### Screening crystals that contain silicon for a given Debye temperature

Which of 16 crystals that contain silicon has a Debye temperature of 594.26 K, within 10.00 K? To answer this, I calculated the Debye temperature of one candidate after another with PET-OMat-S in UPET.

For all candidates, the mean atomic mass is known beforehand. The values are listed below.

| candidate | structure | mean atomic mass (u) |
|---|---|---|
| Ti3Si3N8 | R3 | 24.3 |
| Hf2CoNi3Si4 | P-4m2 | 70.4 |
| Ni2Pd2Si3Ge | Pm | 60.9 |
| Co5PtSi3 | Amm2 | 63.8 |
| TiWSi2Ge2 | F222 | 72.2 |
| ZrNi6Si4 | P-6m2 | 50.5 |
| PdPtSi4 | R-3m | 69.0 |
| NiPd3SiGe3 | Pm | 78.0 |
| MoSiGe | Fdd2 | 65.6 |
| Si5Sn2C | P-42m | 48.7 |
| NiPt3Si4 | Cm | 94.5 |
| Ti2CrSiC4 | P3m1 | 28.0 |
| HfTi7Si8 | Pm | 46.1 |
| CoPtSi4 | P4/mmm | 61.1 |
| Si14GeSn | Cm | 36.5 |
| Co2NiRuSi8 | Cmmm | 41.9 |

In earlier results for crystals that contain silicon, the ones whose mean atomic mass is higher mostly have a Debye temperature that is lower. This trend, which I apply only within crystals that contain silicon, guided the choice.

The Debye temperature of Co2NiRuSi8, the first candidate, is 412.01 K.

To raise the result, I turned to Ti3Si3N8, which has a lower mean atomic mass of 24.3 u. Its result is 592.04 K.

The search therefore ends here, with this crystal as the one sought.